## Which of the crystals that contain oxygen meets the density target

Using MACE-MPA-0 in MACE, candidates from 10 crystals that contain oxygen are calculated in turn to find a density of 5.114 g/cm³, within 0.100 g/cm³. The table gives the mean atomic mass of each candidate, known in advance.

```json
[
  {"candidate": "YScTaNbO8 (P2)", "mean atomic mass (u)": 45},
  {"candidate": "Hf3GeO8 (P4/mmm)", "mean atomic mass (u)": 61},
  {"candidate": "Ti2MnCdO6 (R3)", "mean atomic mass (u)": 36},
  {"candidate": "Y2SnPbO6 (R-3)", "mean atomic mass (u)": 60},
  {"candidate": "ScPb2BiO6 (Fm-3m)", "mean atomic mass (u)": 76},
  {"candidate": "SrSnO3 (P3m1)", "mean atomic mass (u)": 51},
  {"candidate": "ZnCd5O6 (Cm)", "mean atomic mass (u)": 60},
  {"candidate": "Sr2ZrHfO6 (C2/m)", "mean atomic mass (u)": 54},
  {"candidate": "Ba2InOsO6 (Fm-3m)", "mean atomic mass (u)": 68},
  {"candidate": "LiAlAs2O7 (C2)", "mean atomic mass (u)": 27}
]
```

For crystals that contain oxygen, earlier calculations found a higher density mostly where the mean atomic mass is higher. The next candidate is picked on that basis.

Starting with Sr2ZrHfO6: 6.336 g/cm³. Since the value is too high, YScTaNbO8 is tried next for its lower mean atomic mass of 45 u. It gives 5.869 g/cm³. Linear estimate from the last two results: a mean atomic mass of about 30 u. Next is LiAlAs2O7 (27 u), the closest left, with 3.924 g/cm³. A straight line through the last two results puts the target at a mean atomic mass of about 38 u. Of those left, Ti2MnCdO6 comes nearest (36 u) and gives 5.069 g/cm³. Found after four runs: this crystal is within the tolerance of the target value.